To identify a crystal with a maximum zone-centre phonon frequency without LO shift of 218.63 cm⁻¹ (tolerance 10.00 cm⁻¹) among 12 crystals of space group I4/mmm that contain lead, candidates were calculated sequentially with PET-OMat-S in UPET.

Values of mean nearest-neighbour distance for each candidate, from earlier calculations, are listed below.

| candidate | mean nearest-neighbour distance (Å) |
|---|---|
| Ca2PbN2 | 2.32 |
| MgPb2Te2Se | 2.89 |
| Ti2Pb3S7 | 2.55 |
| Ba2PbO4 | 2.30 |
| ThRu2Pb2 | 2.83 |
| HgPb2Te2Se | 2.85 |
| CaMnPb2 | 3.09 |
| Sn2Pb3S7 | 2.63 |
| Zn4PbS5 | 2.48 |
| Mg2Sn2PbS5 | 2.64 |
| Zr2Pb3Se7 | 2.75 |
| Zr2Pb3Te7 | 2.96 |

Earlier results show that maximum zone-centre phonon frequencies without LO shift of crystals of space group I4/mmm that contain lead mostly fall as their mean nearest-neighbour distances rise. The choice of candidates follows this.

The first candidate is Zr2Pb3Se7. Its maximum zone-centre phonon frequency without LO shift comes out as 237.07 cm⁻¹. Above target. Next is ThRu2Pb2, with a larger mean nearest-neighbour distance (2.83 Å). Result: 218.45 cm⁻¹. This is the required crystal. The search is complete after two runs.